At which pressure does the mean nearest-neighbour distance of CaSO4 (F-43m) come to 1.5703 Å, within 0.0008 Å? Calculations with SCAN in VASP 6.6.1 answer the question. For this question, the data set offers runs at 0, 1, 2 and 3 GPa and nowhere else.

At 0 GPa, the first calculation yields 1.5875 Å. The current value is too high, and pressure usually brings the atoms closer together. The search therefore continues with 2 GPa, where it finds 1.5760 Å. A straight line through the last two runs reaches the target at about 3.0 GPa. The nearest available setting is 3 GPa, which gives 1.5708 Å. The result is close enough to the target, and no further run is needed.

Here, in chronological order, are all the runs covered above.

```
pressure (GPa),mean nearest-neighbour distance (Å)
0,1.5875
2,1.5760
3,1.5708
```